The question addressed here is at which strain along [001] under uniaxial stress the mean nearest-neighbour distance of In3Au4Sn (Pmm2) comes to 2.8194 Å within 0.0030 Å. Calculations with PBE in SIESTA provide the answer. Runs can be carried out at -3.6, -2.4, -1.2 and 0 %, and at no other setting.

The opening run is made at 0 % and gives 2.8395 Å. It is known that stretching a crystal usually moves its atoms apart. As the result so far is too high, the search moves to -2.4 %, where the value is 2.7951 Å.

A linear estimate from the last two results places the target near -1.1 %. The closest setting available, -1.2 %, yields 2.8174 Å. This value lies within the tolerance of the target, so the search stops here.